WSeS (single layer): maximum zone-centre phonon frequency without LO shift against biaxial strain in its plane

This section determines, by PBEsol calculations in GPAW, the biaxial strain in its plane that brings the maximum zone-centre phonon frequency without LO shift of WSeS (single layer) to 419.2 cm⁻¹ within 0.8 cm⁻¹. The set of permitted settings is restricted to -2, -1, 0, +1 and +2 %.

The search begins at −1 %, where the value obtained is 423.1 cm⁻¹.

Since the result lies above the target and one run fixes no direction, a further run is made at +1 %. It yields 415.1 cm⁻¹.

A straight line through the last two runs reaches the target at about 0.0 %. The nearest available setting is 0 %, which gives 419.2 cm⁻¹.

The tolerance is met, and no further runs are needed. The search took three runs.